Among 8 crystals of space group Pmmn that contain sulfur, find one with a lattice parameter c of 7.963 Å (tolerance 0.100 Å). Calculations: LDA in SIESTA 5.4.2, one candidate per run.

Each candidate's mean atomic mass is known in advance:

| candidate | mean atomic mass (u) |
|---|---|
| MgPbS2 | 73.91 |
| VMoS4 | 45.86 |
| TaMoS4 | 67.52 |
| ZnPbS2 | 84.17 |
| WMoS4 | 68.01 |
| MoSnS4 | 57.15 |
| Hg2TeS | 140.21 |
| CdPbS2 | 95.93 |

The choice uses a trend from earlier results for crystals of space group Pmmn that contain sulfur: where the mean atomic mass is higher, the lattice parameter c is mostly larger too.

The first candidate is TaMoS4, with a lattice parameter c of 5.560 Å.

Fell short. Next, CdPbS2, whose mean atomic mass is higher at 95.93 u, gives 7.916 Å.

So this one matches 7.963 Å, and the search ends here.